## Search of crystals of space group I4mm for a set value of maximum zone-centre phonon frequency without LO shift

A maximum zone-centre phonon frequency without LO shift of 754 cm⁻¹, to within 20 cm⁻¹, is sought among 14 crystals of space group I4mm. Each candidate in turn is calculated with MACE-MPA-0 in MACE.

Each candidate is listed below together with its mean atomic mass, which is already known.

| candidate | mean atomic mass (u) |
|---|---|
| CoIrRuSi6 | 57.86 |
| BaCaIrO4 | 61.95 |
| Ca4BiPO | 59.47 |
| Zr2VCN2 | 45.57 |
| Cu6PbO5 | 55.71 |
| LaLuMgS4 | 66.63 |
| SrPd2BiP | 108.08 |
| SrZnOsO4 | 58.18 |
| Ca3HfSnO7 | 44.12 |
| Al2NiCuRu | 55.45 |
| CoNiMo | 71.19 |
| NiMoGe | 75.76 |
| ScIrSi3 | 64.29 |
| LaMgAlO4 | 36.31 |

Earlier results for crystals of space group I4mm show that those with a higher mean atomic mass mostly have a lower maximum zone-centre phonon frequency without LO shift. This trend, which holds for crystals of space group I4mm, guides the choice of candidates.

Beginning with ScIrSi3, the result is 406 cm⁻¹. The value is too low. A crystal with a lower mean atomic mass is taken next, LaMgAlO4 (36.31 u), and gives 809 cm⁻¹. A linear estimate based on the last two results puts the required mean atomic mass at about 40.13 u. The nearest candidate left is Ca3HfSnO7, with 44.12 u, and the calculation gives 764 cm⁻¹. That is within the tolerance: Ca3HfSnO7 gives 764 cm⁻¹, and three runs were needed in all.